**Zn5Ni4Pt (C2/m): the strain along [100] under uniaxial stress that gives the wanted density**

Calculations with PET-OMat-S in UPET are used to find the strain along [100] under uniaxial stress at which Zn5Ni4Pt (C2/m) has a density of 9.92 g/cm³, to within 0.01 g/cm³. Calculations are available for -3, -1.5, 0, +1.5 and +3 % only.

A first run at 0 % gives 9.96 g/cm³.

It is known that stretching a crystal usually lowers its density. As the current value is too high, +1.5 % is run next and gives 9.92 g/cm³.

The target of 9.92 g/cm³ is met within the tolerance, and the search is stopped.